For WMoSeS3 (P3m1), we searched for the biaxial strain in the (0001) plane yielding a volume per atom of 17.974 Å³ within 0.030 Å³, with each run calculated at the GFN1-xTB level in tblite. Runs can be carried out only at -0.5, 0, +0.5 and +1 %, with no intermediate settings.

Starting at -0.5 %, we obtain 17.580 Å³. So far the value is too low. It is known that stretching a crystal usually gives it more volume, and the search therefore continues with 0 %, for which we obtain 17.730 Å³.

According to a linear estimate from the last two runs, the target is reached at about +0.81 %. At +1 %, the closest available setting, we find 18.029 Å³. With the target bracketed by the runs at 0 % and +1 %, the intermediate setting +0.5 % was tried next and yields 17.880 Å³. The search ends without a setting inside the tolerance. The neighbouring settings +0.5 % and +1 % give results on either side of 17.974 Å³, and of these, +1 % is the closer, with 18.029 Å³. Linear interpolation between the two gives about +0.82 % for the target.